Which of 14 films with (010) faces has a minimum direct gap of 0.81 eV, within 0.07 eV? I worked through them one at a time with PBE calculations in VASP 6.6.1.

From earlier calculations I already had the mean nearest-neighbour distance of each candidate:

| candidate | crystal structure | film | mean nearest-neighbour distance (Å) |
|---|---|---|---|
| Al4GaAsP4(010) | Cm | 5.9 Å | 2.367 |
| InSbTe3(010) | Cc | 8.2 Å | 2.801 |
| Mg3Zn3Se5S(010) | Cm | 12.3 Å | 2.453 |
| GaIn4Sb5(010) | Cm | 4.6 Å | 2.763 |
| AlGaInP3(010) | Imm2 | 8.0 Å | 2.395 |
| Bi4AsTe4I(010) | C2/m | 8.7 Å | 2.910 |
| Cs3RbAg2Au6Se6(010) | – | 11 Å, Ag at the surface | 2.689 |
| Sc2AlIn2N5(010) | Imm2 | 6.9 Å | 2.199 |
| Sc3AlInN5(010) | Imm2 | 4.5 Å | 2.137 |
| AlGa3As2P2(010) | Cm | 6.0 Å | 2.392 |
| HfTiO4(010) | P2_1/m | 5.5 Å | 1.869 |
| Sc2GeTe3Se(010) | Imm2 | 8.8 Å | 2.724 |
| Sb2Te2Se(010) | Pm | 14.7 Å | 2.833 |
| HfO2(010) | P2_1/c | 10.4 Å | 2.032 |

Among films with (010) faces, a larger mean nearest-neighbour distance has mostly gone with a smaller minimum direct gap in earlier results. I relied on that when picking candidates.

First I calculated Sb2Te2Se(010) and got 0.45 eV. The value is too low, so Sc2GeTe3Se(010) is tried next for its smaller mean nearest-neighbour distance of 2.724 Å. It gives 0.79 eV. This crystal is the one I was searching for.